The question was at which number of layers the band gap of ZnGeBr6 (R3) reaches 1.28 eV, to within 0.01 eV. I've tried to answer it with LDA calculations in VASP. The crystal structures themselves come from an earlier relaxation with PBE+D3(BJ). The set-up only allows runs at 1, 2, 3 and 5 layers, so I can't check any intermediate values.

A first calculation at 1 layer came out at 1.35 eV. The first run used a setting at one end of the range, and its result was too high. That leaves only the settings on one side, so I tried 3 layers next, which gave 1.24 eV. The target lies between the results at 1 layer and 3 layers, so the next run was at 2 layers, in between. It gave 1.28 eV. That falls within the tolerance, so no further runs were needed.